### SiO2 (P6_222): finding the biaxial strain in the (10-10) plane that gives the wanted in-plane stress

Question: at which biaxial strain in the (10-10) plane does the in-plane stress of SiO2 (P6_222) reach -4.621 GPa, within 0.400 GPa? Calculations with non-SCC DFTB in DFTB+ are used to find out. Calculations are limited to -2, -1, +1 and +2 %.

Starting at -1 %, the calculation gives -2.180 GPa. Current value too high. As more stretching needs more tensile stress, -2 % is the setting to try now. It gives -4.374 GPa. Target reached, and the search ends after two runs.